Calculations with rev-vdW-DF2 in VASP are used to determine the pressure at which Al2Ge2Te5 (P-3m1) has a lattice parameter c of 16.40 Å, within 0.03 Å. Runs can be carried out at 0, 1, 2 and 4 GPa, and at no other settings.

Starting at 4 GPa, the calculation returns 16.15 Å. It is known that pressure usually shortens the lattice parameters. With the current value too low, the search therefore continues at 2 GPa, where the result is 16.41 Å. With this value inside the tolerance, no further runs are needed.